**KLaSn2O6 (P4/mmm): lattice parameter c controlled by pressure**

We sought the pressure at which the lattice parameter c of KLaSn2O6 (P4/mmm) reaches 8.216 Å within 0.008 Å, using WC calculations in SIESTA. Calculations are available only at the following settings: 0, 2.5, 5, 7.5 and 10 GPa.

The search started at 7.5 GPa with a result of 8.153 Å. Because pressure usually shortens the lattice parameters, a value that is too low indicates on which side the target lies. The next run was therefore made at 2.5 GPa and yielded 8.231 Å. The results at 2.5 GPa and 7.5 GPa bracket the target. A run at the intermediate setting 5 GPa gives 8.190 Å. The search ends without a setting that meets the tolerance. The target of 8.216 Å falls between the results obtained at 2.5 GPa and 5 GPa, which are adjacent among the available settings. The nearest value, 8.231 Å, belongs to 2.5 GPa. A straight line between the two results would reach the target at about 3.4 GPa.